The task is to find the share of P replaced by Sb at which AlBPN (P3m1) has a lattice parameter c of 6.03 Å, to within 0.04 Å. The calculations use MACE-MPA-0 in MACE 0.3.16. Only the settings 0, 33.3, 66.7 and 100 % are available for runs.

The search begins at 33.3 %, with a result of 5.53 Å.

Too low, but a single point does not tell the direction. The second run, at 100 %, gives 6.05 Å.

The result lies within the tolerance, and the target of 6.03 Å is met after two runs.